## Control of the volume per atom of Co2Ir (CdI2 type) by the biaxial strain in the (0001) plane

For Co2Ir (CdI2 type), the biaxial strain in the (0001) plane is sought at which the volume per atom comes to 12.37 Å³ within 0.02 Å³. The runs use PBEsol in GPAW 26.7.0. Calculations are available only at the following settings: 0, +0.8, +1.6 and +2.4 %.

A first run is made at +1.6 %. It gives 12.23 Å³.

The result is too low, and because stretching a crystal usually gives it more volume, the next setting is +2.4 %. It yields 12.37 Å³. This is within the tolerance, which ends the search after two runs.